## Search among films with (010) faces for a target ionisation energy

Among 10 films with (010) faces, we looked for an ionisation energy of 2.4 eV to within 0.1 eV, calculating one candidate at a time with r2SCAN in VASP 6.6.1.

The mean nearest-neighbour distance of each candidate was already known from earlier calculations and is listed below.

```
candidate,crystal structure,film,mean nearest-neighbour distance (Å)
KSb2(010),C2/m,6.3 Å,3.02
Cd5Se2S3(010),Cm,4.2 Å,2.49
AlGa2As2P(010),Cm,7.9 Å,2.37
SiGeO4(010),Pc,14.2 Å,1.64
Si2N2O(010),Cmc2_1,8.3 Å,1.64
NaNO2(010),Imm2,8.1 Å,1.54
ZnCd2Te2Se(010),Imm2,4.4 Å,2.61
Ag2S(010),Cmcm,3.5 Å,2.39
Ti2N2O(010),Cc,7.7 Å,1.88
In2O3(010),Pbcn,8.3 Å,2.11
```

We used a trend from earlier results for films with (010) faces: those with a larger mean nearest-neighbour distance mostly have a lower ionisation energy. A first calculation for Ag2S(010) gave 6.1 eV. Since the result was too high, we chose KSb2(010), with a larger mean nearest-neighbour distance (3.02 Å). Its result was 2.4 eV. This was the crystal we were looking for, so the search ended after two runs.